Dependence of the lattice parameter a of NbSeS (single layer) on share of Se replaced by Te

Calculations with PBEsol in VASP are used to determine the share of Se replaced by Te at which NbSeS (single layer) has a lattice parameter a of 3.4771 Å, within 0.0060 Å. Runs can be carried out at 0, 33.3, 66.7 and 100 %, and at no other settings.

A first calculation is made at 66.7 % and gives 3.4226 Å. Too low a value after one run leaves the direction open, so 100 % is tried next and gives 3.4730 Å. Since the target of 3.4771 Å is met within the tolerance, the search stops here.